This protocol describes a search through 10 crystals of space group Cm for a band gap of 4.35 eV, within 0.10 eV. The candidates are calculated one by one with VASP at the r2SCAN level. Structural relaxation was done beforehand, with LDA.

We already know the mean atomic mass of all candidates, as listed here.

```
candidate,mean atomic mass (u)
YSc3InN5,40.86
Mg2TiSn3O10,38.29
In2Cd3GeO8,54.82
Al2Cd3SiO8,39.09
TiZnTeO6,37.43
GePbSe3,103.35
GaInCd3GeO8,51.60
Al3Ga3Sb5As,81.15
ScAl2N3,23.49
MgCd2O3,49.52
```

Among crystals of space group Cm, a higher mean atomic mass mostly goes with a smaller band gap, as earlier results show. We use this to choose which candidate to calculate.

The first calculation, for MgCd2O3, gives 0.89 eV.

That is too low, so a crystal with a lower mean atomic mass is next: ScAl2N3, with a mean atomic mass of 23.49 u. It gives 4.34 eV.

This crystal is therefore the one we were looking for, and the search ends after two runs.